# Finding the biaxial strain in the (111) plane at which CaO (rock salt) reaches a given volume per atom

The question was which biaxial strain in the (111) plane gave CaO (rock salt) a volume per atom of 13.39 Å³, within 0.02 Å³. It was answered with calculations using rigid-ion Morse in LAMMPS. The workflow allowed runs at -1.6, -0.8, 0, +0.8 and +1.6 % and at no other settings.

Starting at 0 %, the calculated value was 13.61 Å³. At this point the result was too high. It is known that stretching a crystal usually gives it more volume. The search therefore moved to −0.8 %, which gave 13.50 Å³.

Following a straight line through the last two points, the target was expected at about −1.60 %. The next run, at −1.6 %, gave 13.38 Å³. The tolerance was met at this point, and the search ended.

For reference, the runs described above are listed below in the order in which they were made.

| strain (%) | volume per atom (Å³) |
|---|---|
| 0 | 13.61 |
| −0.8 | 13.50 |
| −1.6 | 13.38 |